## How I found the biaxial strain in the (001) plane for a chosen density in Sr3Zr3In2N2 (P-4m2)

At what biaxial strain in the (001) plane does Sr3Zr3In2N2 (P-4m2) reach a density of 5.94 g/cm³, within 0.02 g/cm³? I worked it out with PBEsol calculations in Quantum ESPRESSO. The only settings I can do runs at are -2.4, -1.2, 0, +1.2 and +2.4 %.

First I tried -2.4 %. That gives 6.25 g/cm³. So far the value is too high. We know that stretching a crystal usually lowers its density, so the next setting I tried was -1.2 %. It gave 6.15 g/cm³. From a linear estimate on the last two runs, the target should be at about +1.3 %. I went with +1.2 %, the nearest option, and it gives 5.95 g/cm³. That falls inside the tolerance, and the search took three runs in total.

For reference, this is the full list of runs, in the order they were done.

| strain (%) | density (g/cm³) |
|---|---|
| -2.4 | 6.25 |
| -1.2 | 6.15 |
| 1.2 | 5.95 |